I want to know at which share of S replaced by Br the maximum atomic spin moment of MnCu2SnS4 (I-42m) reaches 3.917 μB, within 0.002 μB. I answer this with PBE calculations in the unnamed plane-wave code. The available runs cover 0, 6.25, 12.5 and 25 % and nothing in between.

Starting at 25 %, I obtain 3.764 μB. My first run used a setting at one end of the available range, and the value came out too low. That left only the settings on one side. I ran 12.5 % next, and it gave 3.913 μB. The value moved toward the target but not enough, so I try 0 %, further along. It gives 3.934 μB. The target sits between the values at 0 % and 12.5 %. At 6.25 %, in between, I get 3.918 μB. This result meets the target within the tolerance, and four runs were enough.